We want to find the biaxial strain in the (010) plane at which Al5CoCu (Cm) has a density of 4.288 g/cm³, within 0.004 g/cm³. To find it, we use calculations with PET-OMat-S, carried out in UPET. Calculations are available only at the following settings: -1, -0.5, 0, +0.5 and +1 %.

The first run, at 0 %, gives 4.267 g/cm³. The value so far is too low. Since stretching a crystal usually lowers its density, the next setting should lie on the side this indicates, so we try -1 %. It gives 4.309 g/cm³. A linear estimate from the last two runs puts the target at about -0.50 %. The nearest setting we can use is -0.5 %, and it gives 4.289 g/cm³. This lies close enough to the target, and we stop here.

The following table gathers every run from this section, in the order in which it was performed.

| strain (%) | density (g/cm³) |
|---|---|
| 0 | 4.267 |
| -1 | 4.309 |
| -0.5 | 4.289 |